The aim is to identify one of 11 crystals that contain tantalum with a density of states near the Fermi level of 0.30 states/eV per atom, accurate to 0.02 states/eV per atom, and PBEsol+SOC calculations in VASP 6.6.1 are carried out candidate by candidate. All crystals were first relaxed at the r2SCAN level, and these structures were then used throughout.

Each candidate's mean atomic mass, known from the outset, is collected in the table that follows.

```
candidate          mean atomic mass (u)
ZrTaCN (R3m)                      74.55
TaAlCo2 (Heusler)                 81.45
TaSi2 (P6_422)                    79.04
TiTaCN (P-6m2)                    63.71
TaNbRu3W (P4mm)                  126.82
TaNbCN (R3m)                      74.97
TaWCN (P-6m2)                     97.70
TaRh6Mo (P-6m2)                  111.80
TaPt5 (C2/m)                     192.73
KBaTa2O6 (Fm-3m)                  63.43
TaAl5 (R32)                       52.64
```

The choice of candidates was guided by earlier results for crystals that contain tantalum, in which a higher mean atomic mass is mostly accompanied by a higher density of states near the Fermi level.

Beginning with TaRh6Mo, one obtains a density of states near the Fermi level of 0.72 states/eV per atom.

As the result exceeds the target, the search turns to a crystal with a lower mean atomic mass, namely TaAl5 (52.64 u), and obtains 0.22 states/eV per atom.

On a linear estimate from the two latest results, the target corresponds to a mean atomic mass of roughly 62.11 u, so KBaTa2O6 (63.43 u), the closest of those left, is calculated next and yields 0.16 states/eV per atom.

With KBaTa2O6 the search moves away from the target, which indicates that the mean atomic mass alone does not decide the outcome. Since the target is undershot, the next candidate is TaAlCo2, whose mean atomic mass is higher at 81.45 u, and it returns 0.46 states/eV per atom.

A straight line through the last two points indicates a mean atomic mass of about 71.84 u, and ZrTaCN, whose mean atomic mass of 74.55 u is the nearest among the rest, returns 0.30 states/eV per atom.

This crystal is therefore the one that was sought, and the search ended there.